**Finding the share of S replaced by Se that gives CoS2 (Pa-3) a chosen density**

For CoS2 (Pa-3) we are looking for the share of S replaced by Se that gives a density of 6.557 g/cm³, with a tolerance of 0.100 g/cm³. The calculations use r2SCAN in VASP 6.6.1. Keep in mind that runs are possible only at 0, 37.5, 62.5, 87.5 and 100 %, and at no other setting.

At 37.5 %, our first calculation comes out at 6.035 g/cm³. That falls short of the target. Since one run can't show the direction, we also try 87.5 %, which gives 7.137 g/cm³. A straight line through the last two runs reaches the target at about 61 %. The nearest setting we can use is 62.5 %, and it gives 6.613 g/cm³. That falls within the tolerance, so we are done.